The aim is to determine the pressure at which the band gap of KLiSe (P4/nmm) reaches 3.537 eV to within 0.040 eV. The question is addressed through calculations with SCAN in VASP. Runs were possible at 0, 1.5, 3 and 4.5 GPa only, and the discussion below is confined to these settings.

The first calculation, at 3 GPa, gives 3.612 eV. Because the value is too high and one run does not show which way to move, a second setting, 0 GPa, is tried. The result there is 3.213 eV.

The results at 0 GPa and 3 GPa lie on either side of the target. Accordingly, 1.5 GPa is calculated next, giving 3.424 eV. Although the target of 3.537 eV falls between the results obtained for 1.5 GPa and 3 GPa, which are neighbouring settings, neither result lies within the tolerance. Of the two, 3 GPa comes closest, giving 3.612 eV. A straight line drawn between the two results would meet the target at roughly 2.4 GPa.